**Choice of biaxial strain in the (001) plane for a set minimum direct gap of W2Se3S (Pmn2_1)**

Which biaxial strain in the (001) plane gives W2Se3S (Pmn2_1) a minimum direct gap of 2.142 eV? The tolerance is 0.007 eV. Runs with PBE0@PBE in GPAW settle this. Relaxation of the structures was done separately, with PBE+D3(BJ). The permitted settings are -2.25, -1.5, -0.75 and 0 %. Runs at other settings are not possible.

Run one is at 0 %. It gives 2.287 eV. The first setting tried was the outermost one available. The value it produced was too high. Only one direction is left open. The next run uses −1.5 % and returns 2.189 eV. By a linear estimate, the target lies near −2.22 %. The next run uses −2.25 %, which is nearest. It gives 2.137 eV. The result matches the target of 2.142 eV within the tolerance. The search stops after three runs.